Here, MACE-MPA-0 calculations in MACE 0.3.16 locate the biaxial strain in the (0001) plane that gives SiGe (P3m1) a density of 3.72 g/cm³ to within 0.01 g/cm³. Only the settings 0, +1, +2 and +3 % are available for this search.

A first run at 0 % returns 3.84 g/cm³.

The current value is too high. It is known that stretching a crystal usually lowers its density. This points the search to +2 %, and the run there gives 3.72 g/cm³.

This meets the target of 3.72 g/cm³ within the tolerance, so no further run follows.